Among 13 crystals that contain oxygen, one is sought whose volume per atom equals 13.1 Å³ within 0.2 Å³. Each candidate is calculated in turn with PET-OMAD-S in UPET 0.3.1.

The table lists each candidate together with its mean atomic mass, which is already known.

```
candidate    structure  mean atomic mass (u)
ReO3         ReO3 type                  58.6
SrHfO3            Amm2                  62.8
MgSiO3             R-3                  20.1
Sr2ScTaO6       P4/mmm                  49.7
CaO          rock salt                  28.0
Zr3HfO8           Immm                  48.3
AlGaIn2O4        P-31m                  48.8
Ru3WO8            C2/m                  51.3
ZrTi3O8           P2/m                  30.2
WSi3O8            Cmmm                  33.0
ScAlO3             R32                  24.0
KNbO2         P6_3/mmc                  41.0
BaNa2MgPNO8         P3                  27.2
```

For crystals that contain oxygen, earlier results show a general trend: where the mean atomic mass is higher, the volume per atom is mostly larger. This trend guides the choice.

The first calculation is made for ZrTi3O8 and yields 10.9 Å³. The result lies below the target, so the search turns to Zr3HfO8, whose mean atomic mass of 48.3 u is higher. Its calculated value is 12.6 Å³. A linear estimate from the last two results suggests a mean atomic mass of roughly 53.6 u. The closest remaining candidate is Ru3WO8 (51.3 u), which yields 10.6 Å³. The value for Ru3WO8 runs against the expected trend and lies further from the target. Other factors besides the mean atomic mass play a part, and the search continues. Because the last result is too low, the search moves to a crystal with a higher mean atomic mass, namely SrHfO3 (62.8 u). The result is 13.8 Å³. Drawing a straight line through the two most recent results points to a mean atomic mass near 60.3 u. Among the crystals left, ReO3, at 58.6 u, is nearest, and its result is 13.2 Å³. That result is within the tolerance, so this is the crystal that was sought.